Calculations at the r2SCAN level with VASP were used to find the biaxial strain in its plane for which the ionisation energy of SnSe2 (single layer) equals 6.492 eV to within 0.020 eV. The available settings are restricted to 0, +1.5, +3 and +6 %.

The first calculation, performed at 0 %, yielded 6.368 eV. The first run was performed at an end of the range of settings and fell short of the target. The remaining candidates therefore lay on one side only, and the calculation was repeated with +3 %, giving 6.612 eV. The target is reached at about +1.5 % according to a straight line through the last two results. At +1.5 %, the closest available setting, 6.502 eV was found. The target is thus reached at +1.5 %, with 6.502 eV, after three runs in total.

The runs described above are summarized below in chronological order.

```
strain (%),ionisation energy (eV)
0,6.368
3,6.612
1.5,6.502
```